Finding the biaxial strain in the (100) plane that gives TiTaMo2 (Imm2) a chosen mean nearest-neighbour distance

For TiTaMo2 (Imm2), we search for the biaxial strain in the (100) plane that brings the mean nearest-neighbour distance to 2.784 Å, allowing a deviation of 0.001 Å. All runs use EAM in LAMMPS. Only the following settings are available for runs: 0, +1, +2 and +3 %.

Starting at 0 %, we find 2.766 Å.

Because stretching a crystal usually moves its atoms apart, a result that is too low points toward +2 %. Running at +2 %, we obtain 2.777 Å.

The linear estimate from the last two runs is about +3.3 %. The nearest setting we can use is +3 %, and it yields 2.784 Å.

Since this is within the tolerance, the search is finished after three runs.